For K2BaGeO4 (I-4), the question is which pressure gives a density of 3.645 g/cm³, within 0.050 g/cm³. Calculations with PBEsol, run in VASP 6.6.1, are used to answer it. The runs were limited to 0, 3, 6 and 12 GPa, and any answer has to be chosen from among these settings.

The first run, at 12 GPa, gives 4.715 g/cm³.

The value so far is too high. Since pressure raises the density, the next setting to try is 3 GPa, which gives 4.105 g/cm³.

Going on in the same direction, the next calculation is at 0 GPa. It gives 3.668 g/cm³.

The value is within the tolerance, which completes the search after three runs.